**ZnGeAsP (R3m): the density as a function of the biaxial strain in the (0001) plane**

For ZnGeAsP (R3m), the density is to be brought to 4.478 g/cm³, within 0.010 g/cm³, by varying the biaxial strain in the (0001) plane. Calculations with PBE in VASP 6.6.1 supply the values. The accessible settings are limited to -1, 0, +1 and +2 %.

The first run, at 0 %, gives 4.548 g/cm³. The current result is too high, and stretching a crystal usually lowers its density. This points to +2 % as the next setting. The run there gives 4.415 g/cm³. A linear estimate from the last two results puts the target near +1.1 %. The closest setting available, +1 %, gives 4.481 g/cm³. The target was 4.478 g/cm³. This result is within the tolerance, so no further run is needed.